To find the pressure for which the lattice parameter c of HfWMoN3 (Imm2) is 11.7974 Å (within 0.0020 Å), I ran a series of PET-OMat-S calculations in UPET. Only 0, 2.5, 5 and 7.5 GPa can be used as settings.

The first run, at 7.5 GPa, gives 11.7830 Å. The value so far is too low. Since pressure usually shortens the lattice parameters, I moved to 5 GPa, which gave 11.7983 Å. This is within the tolerance of the target, so I stopped the search here. By interpolation between the runs, the value of exactly 11.7974 Å corresponds to roughly 5.15 GPa.